### The share of Ge replaced by Bi at which HfGe2 (Cmcm) reaches the wanted density of states near the Fermi level

In this part we want to find the share of Ge replaced by Bi at which the density of states near the Fermi level of HfGe2 (Cmcm) reaches 0.277 states/eV per atom, within 0.009 states/eV per atom. To answer this we ran calculations with optB86b-vdW in VASP. Before these calculations, the crystal structures had been relaxed with PBEsol. The calculations could be done at 0, 5, 12.5 and 25 % only.

At 25 %, the result is 0.458 states/eV per atom. The value from the first run, at the extreme setting, was too high. With only one direction left to go, we moved on to 5 %. This run gave 0.323 states/eV per atom. The last step went the right way but not far enough, so we went on to 0 %. It gives 0.277 states/eV per atom. We stopped here, since this result is within the tolerance. In total the search took three runs.